We search for the biaxial strain in the (001) plane that brings the volume per atom of Sr2ZrSnO6 (I4/m) to 14.06 Å³, with a tolerance of 0.02 Å³. Each run uses PET-MAD-S 1.6 in UPET. Only the settings 0, +0.75, +1.5 and +2.25 % are available for runs.

We start at +1.5 % and obtain 13.90 Å³. So far the result is too low. We know that stretching a crystal usually gives it more volume. This points to +2.25 % as the next setting, which gives 14.06 Å³. The value is close enough to the target, so the search ends after two runs.